Strain along [100] under uniaxial stress as a control on the volume per atom of Sc4Al3InN8 (C2/m)

Calculations with PBE in the unnamed code are used to determine the strain along [100] under uniaxial stress at which Sc4Al3InN8 (C2/m) has a volume per atom of 10.573 Å³, to within 0.005 Å³. Calculations are available only at the following settings: -0.5, 0, +0.5 and +1 %.

The search opens with a run at 0 %, which gives 10.588 Å³. The current value is too high, and the physics offers a clear guide here: stretching a crystal usually gives it more volume. Following this, the search turns to -0.5 %, where the value is 10.562 Å³. No available setting meets the target of 10.573 Å³ within the tolerance. The results for the neighbouring settings -0.5 % and 0 % bracket it, but both miss. Of the two, -0.5 % comes closest, giving 10.562 Å³, and linear interpolation places the target at roughly -0.29 %.